Selecting from cerium-doped crystals by change in volume per atom

We are given 15 cerium-doped crystals. We look for one whose change in volume per atom equals 4.90 % to within 0.30 %. Each candidate is calculated separately with PBEsol in VASP 6.6.1. Earlier calculations provide one number per candidate, the distance to the site's neighbours. The table shows them.

\begin{tabular}{lrrr}
\hline
candidate & crystal structure & defect & mean distance to neighbours (Å) \\
\hline
In2O3 & R-3c & Ce-doped, cell of 30 atoms & 2.30 \\
In3BiO6 & R3 & Ce-doped, cell of 30 atoms & 2.30 \\
Al3GaO6 & R3 & Ce-doped, cell of 40 atoms & 2.32 \\
Sc2AlGaO6 & R3 & Ce-doped, cell of 40 atoms & 2.34 \\
BaTiO3 & Amm2 & Ce-doped, cell of 30 atoms & 2.72 \\
Ge3N4 & P6\_3/m & Ce-doped, cell of 28 atoms & 2.14 \\
LaRh2B2C & I4/mmm & Ce-doped, cell of 30 atoms & 2.63 \\
TiN & rock salt & Ce-doped, cell of 32 atoms & 2.26 \\
LaSn3 & Cu3Au type & Ce-doped, cell of 32 atoms & 3.31 \\
La2Zr2O7 & Fd-3m & Ce-doped, cell of 44 atoms & 2.52 \\
Si3N4 & P6\_3/m & Ce-doped, cell of 28 atoms & 2.12 \\
Sc2AlInO6 & R3 & Ce-doped, cell of 40 atoms & 2.30 \\
SrTiO3 & cubic perovskite & Ce-doped, cell of 40 atoms & 2.12 \\
Al2O3 & R-3c & Ce-doped, cell of 40 atoms & 2.31 \\
Al3InO6 & R3 & Ce-doped, cell of 40 atoms & 2.25 \\
\hline
\end{tabular}

Among cerium-doped crystals, a larger distance to the site's neighbours mostly goes with a smaller change in volume per atom. This is known from earlier results. It helps us choose the next candidate.

The first candidate is Ce-doped In3BiO6. Its change in volume per atom comes out as 2.77 %.

The result falls short of the target. The next candidate should have a smaller distance to the site's neighbours. We take Ce-doped Si3N4, whose distance to the site's neighbours is 2.12 Å, and obtain 6.37 %.

We draw a straight line through the last two results. It reaches the target near a distance to the site's neighbours of 2.19 Å. The closest candidate left is Ce-doped Ge3N4 (2.14 Å), which gives 4.83 %.

This is within the tolerance. So this crystal is the one we were looking for.